The aim is to find the thickness of a film with (100) faces that gives W2MoSi6 (C2/m) a density of states near the Fermi level of 0.343 states/eV per atom, to within 0.040 states/eV per atom. Runs with PBEsol in GPAW 26.7.0 settle the question. Runs are available only at the following settings: 3.9, 7.8, 11.7 and 15.7 Å.

At 3.9 Å, the starting point, the result is 1.209 states/eV per atom. Since the first value, taken at one end of the available settings, was too high, the remaining candidates all lie on a single side. Next comes 11.7 Å, and it gives 0.450 states/eV per atom. The direction was right, but the step was too small. At 15.7 Å, further along, the result is 0.340 states/eV per atom. That is within the tolerance of the target, so the search ends after three runs in total.

All runs from this section are collected below, in the order in which they were made.

| thickness (Å) | DOS within 0.2 eV of the Fermi level (states/eV per atom) |
|---|---|
| 3.9 | 1.209 |
| 11.7 | 0.450 |
| 15.7 | 0.340 |